The task is to pick, from 10 films that contain caesium, the one whose ionisation energy is 6.60 eV within 0.20 eV. We work through the candidates one by one, using PBE in GPAW 26.7.0.

The following table collects the band gap of each candidate from earlier calculations.

| candidate | crystal structure | film | band gap (eV) |
|---|---|---|---|
| CsMgCl3(11-20) | – | 7 Å, Cl at the surface | 4.75 |
| Cs2SnCl6(100) | Fm-3m | 15.2 Å | 2.64 |
| Cs2SeC2SN2(100) | – | 8 Å, Se at the surface | 3.78 |
| CsRbSnBr6(110) | F-43m | 15.7 Å | 1.50 |
| Cs2PbCl6(110) | Fm-3m | 7.6 Å | 1.67 |
| CsKTe3(110) | Cmc2_1 | 13.9 Å | 0.67 |
| CsKY2F8(11-20) | – | 8 Å, Cs at the surface | 6.35 |
| CsH(110) | CsCl type | 5.4 Å | 2.11 |
| CsI(110) | – | 10 Å, Cs at the surface | 3.27 |
| Cs2PtC2(11-20) | P-3m1 | 5.8 Å | 0.51 |

When we look at earlier results for films that contain caesium, a larger band gap tends to go with a higher ionisation energy. That gives us a sensible way to choose.

To begin, we take CsKTe3(110), which gives 4.31 eV. To bring the value up toward the target, we try CsH(110), with a larger band gap of 2.11 eV. The result is 2.84 eV. This is a reminder that a rule of thumb can fail: CsH(110) took us further from the target. The band gap is not the only factor, so we keep searching. Since the value falls short, we look for a larger band gap. CsMgCl3(11-20) has 4.75 eV, and its result is 6.77 eV. This lies within the tolerance, so the search ends with this crystal.